Finding a wanted effective hole mass among crystals of four elements

The aim is to find, among 9 crystals of four elements, a crystal whose effective hole mass is 0.6 mₑ within 0.1 mₑ. We use LDA in GPAW and calculate one candidate at a time. The crystal structures were relaxed beforehand with PBEsol. For each candidate the minimum direct gap is already known from earlier calculations:

| candidate | structure | minimum direct gap (eV) |
|---|---|---|
| MgAg2SiTe4 | I-4 | 0.723 |
| SiGeSn2O8 | Cmmm | 1.169 |
| Mg2ZnCdSe4 | Pm | 1.209 |
| BaSr2Ti3O9 | P-3m1 | 2.025 |
| HfTiPb2O6 | R3m | 2.609 |
| Zn3Cd3SeS5 | P3m1 | 1.047 |
| Cs2AgBiCl6 | Fm-3m | 2.572 |
| ScAlGa2O6 | Cm | 3.494 |
| Al2In2SeS3 | Pm | 1.672 |

For crystals of four elements, earlier results suggest that the minimum direct gap and the effective hole mass tend to rise together. That helps in choosing which candidate to try.

The first candidate is Mg2ZnCdSe4, and its effective hole mass comes out as 0.3 mₑ. That falls short. A crystal with a larger minimum direct gap is next, namely Al2In2SeS3 at 1.672 eV, giving 0.5 mₑ. So this is the crystal that matches the target of 0.6 mₑ, and the search ends.